### Which of the crystals that contain hafnium has the wanted maximum zone-centre phonon frequency without LO shift

Among 11 crystals that contain hafnium, I looked for one with a maximum zone-centre phonon frequency without LO shift of 831.56 cm⁻¹ to within 9.00 cm⁻¹, running PET-OMAD-S+D3(BJ) in UPET 0.3.1 on one candidate after the other.

The mean nearest-neighbour distance of each candidate is already known from earlier calculations:

\begin{tabular}{lr}
\hline
candidate & mean nearest-neighbour distance (Å) \\
\hline
HfSi5N8 (Pm) & 1.74 \\
Hf2SiN4 (I-42d) & 1.83 \\
Hf3Si3N8 (P-6) & 1.82 \\
Hf2GeN4 (P2\_1/m) & 1.93 \\
Hf3Ge3N8 (R-3m) & 1.96 \\
Hf2SN2 (P-3m1) & 2.22 \\
SrLiHfBiO6 (F-43m) & 2.20 \\
Hf3Si3N8 (Imm2) & 1.86 \\
Hf5GeN8 (Pm) & 1.99 \\
HfSi5C6 (P3m1) & 1.90 \\
HfWO5 (I4mm) & 1.86 \\
\hline
\end{tabular}

In earlier results for crystals that contain hafnium, the mean nearest-neighbour distance and the maximum zone-centre phonon frequency without LO shift mostly move in opposite directions. A larger mean nearest-neighbour distance therefore points to a lower maximum zone-centre phonon frequency without LO shift, and that guides the choice.

I started with HfSi5C6 and got a maximum zone-centre phonon frequency without LO shift of 901.29 cm⁻¹.

The result is above the target, so I moved to a crystal with a larger mean nearest-neighbour distance, namely Hf5GeN8 at 1.99 Å. It gives 885.70 cm⁻¹.

Too high. The next candidate is SrLiHfBiO6, whose mean nearest-neighbour distance is larger at 2.20 Å, and it gives 837.18 cm⁻¹.

This is close enough to 831.56 cm⁻¹, and the search ends here after three runs.